### Selecting one of the crystals that contain aluminium by its density

Calculations with PBEsol in the unnamed plane-wave code search 13 crystals that contain aluminium for a density of 4.469 g/cm³, within 0.200 g/cm³. One candidate is calculated at a time.

The table lists the candidates with their known mean atomic mass.

| candidate | mean atomic mass (u) |
|---|---|
| AlCu3 (I4/mmm) | 54 |
| Al6PN5 (P3m1) | 22 |
| Al2PbO4 (Ama2) | 46 |
| AlNi2AgTe4 (I-42m) | 95 |
| Ga3AlAs4 (Pm-3m) | 67 |
| ZrAlC2 (R-3m) | 36 |
| Al6GaP7 (R3m) | 32 |
| AlAgS2 (I-42d) | 50 |
| AlCdAsS (R3m) | 62 |
| AlNi2 (I4/mmm) | 48 |
| Al3InN4 (P3m1) | 31 |
| TiAl2Pt (Pmc2_1) | 74 |
| BaTaAlPbO6 (F-43m) | 65 |

For crystals that contain aluminium, earlier results link a higher mean atomic mass with a higher density in most cases. The choice of the next candidate followed this rule.

1. ZrAlC2 is calculated first. Its density comes out as 5.224 g/cm³.
2. This exceeds the target. Al3InN4 is chosen next, since its mean atomic mass of 31 u is lower. The result is 4.488 g/cm³.

This crystal is therefore the one sought.